**A crystal with a target volume per atom among crystals that contain tellurium**

I searched 12 crystals that contain tellurium for a volume per atom of 15.022 Å³, with a tolerance of 0.400 Å³, calculating one candidate at a time with PBE+D3(BJ) in VASP 6.6.1. The table below gives the known mean atomic mass of each candidate.

| candidate | structure | mean atomic mass (u) |
|---|---|---|
| GaTe | R3m | 98.7 |
| Ag2TeO3 | Pma2 | 65.2 |
| Bi2Te2Se | Cm | 150.4 |
| W3MoTe2Se3S3 | Pm | 103.0 |
| HfTe2 | CdI2 type | 144.6 |
| Re4Te2Se5S | Pm | 118.9 |
| InBiTeSe2 | R3m | 121.9 |
| NbTeSe | P3m1 | 99.8 |
| WTe2 | Pmn2_1 | 146.3 |
| Bi2Sb2TeSe2S3 | Pm | 104.3 |
| VMoTe2S2 | P3m1 | 77.7 |
| Sc2Sb2Te3Se3 | R3m | 95.3 |

I chose the next candidate using a trend from earlier results: for crystals that contain tellurium, a higher mean atomic mass mostly means a larger volume per atom.

1. The first candidate is W3MoTe2Se3S3, and its volume per atom comes out as 20.069 Å³.
2. Since the value is too high, the next choice is VMoTe2S2, whose mean atomic mass is lower at 77.7 u. The result is 20.100 Å³.
3. That result for VMoTe2S2 goes against the trend, so the mean atomic mass alone doesn't decide it. I continued from this point. Since the value is too high, the next choice is Ag2TeO3, whose mean atomic mass is lower at 65.2 u. The result is 14.814 Å³.

That matches 15.022 Å³, so this is the crystal I was after, found in three runs.